Calculations with PBEsol in GPAW are used to find out at which biaxial strain in the (0001) plane the maximum zone-centre phonon frequency without LO shift of LiC6 (P6/mmm) equals 1539.86 cm⁻¹, to within 20.00 cm⁻¹. No run can be made at settings other than -3, -1.5, 0, +1.5 and +3 %.

A first run is made at 0 %. It gives 1428.74 cm⁻¹.
This is below the target, and a single run does not show which way to move, so a second run is made at +1.5 %. It gives 1329.72 cm⁻¹.
From the last two runs, a linear estimate puts the target at about −1.7 %. The run is made at −1.5 %, the nearest available setting, and gives 1531.42 cm⁻¹.
That is close enough to the target of 1539.86 cm⁻¹, and the search stops after three runs.